Calculations with PBE, run in VASP, can tell us at which strain along [010] under uniaxial stress the density of CdSnO3 (C2/m) comes to 6.354 g/cm³, within a tolerance of 0.006 g/cm³. Only the following settings can be computed: -2.4, -1.2, 0, +1.2 and +2.4 %.

We begin at 0 %, which gives 6.410 g/cm³. It is known that stretching a crystal usually lowers its density. Because the result obtained so far is too high, the next run uses +1.2 %, and it yields 6.382 g/cm³.

The last two points, joined by a straight line, suggest about +2.4 %. So the next run is at +2.4 %, the nearest setting, with a result of 6.355 g/cm³. The target of 6.354 g/cm³ has now been reached closely enough, and the search finishes after three runs.

For reference, all the runs mentioned so far are collected here in the order they were made.

| strain (%) | density (g/cm³) |
|---|---|
| 0 | 6.410 |
| 1.2 | 6.382 |
| 2.4 | 6.355 |